The task is to pick, from 10 crystals with the zinc-blende structure, one with a minimum direct gap of 0.741 eV, allowing 0.100 eV either way. The minimum direct gap of each candidate is calculated with PBE+D3(BJ) in VASP, one at a time. Earlier calculations already give the mean nearest-neighbour distance of each candidate, as listed in the following table.

```
candidate  mean nearest-neighbour distance (Å)
BeSe                                     2.214
GaN                                      1.956
BeO                                      1.645
BAs                                      2.066
AlSb                                     2.666
ZnSe                                     2.452
MgSe                                     2.560
LaAs                                     2.916
BeTe                                     2.419
CdTe                                     2.824
```

To choose among the candidates, we relied on a trend seen in earlier results for crystals with the zinc-blende structure: a larger mean nearest-neighbour distance mostly goes with a smaller minimum direct gap.

We begin the search with GaN and obtain a minimum direct gap of 1.678 eV. We need to bring the value down, so the next crystal should have a larger mean nearest-neighbour distance. We pick BAs (2.066 Å) and get 3.280 eV. The result for BAs moved away from the target, against the rule of thumb. So the mean nearest-neighbour distance is not all that counts, and we continue the search. Since we are above the target, we look for a larger mean nearest-neighbour distance. For AlSb it is 2.666 Å, and the result is 1.538 eV. The result is above the target. Following the rule of thumb, we turn to a larger mean nearest-neighbour distance and try CdTe (2.824 Å), which gives 0.713 eV. This crystal fulfils the target of 0.741 eV. It is the one we were looking for, found after four runs.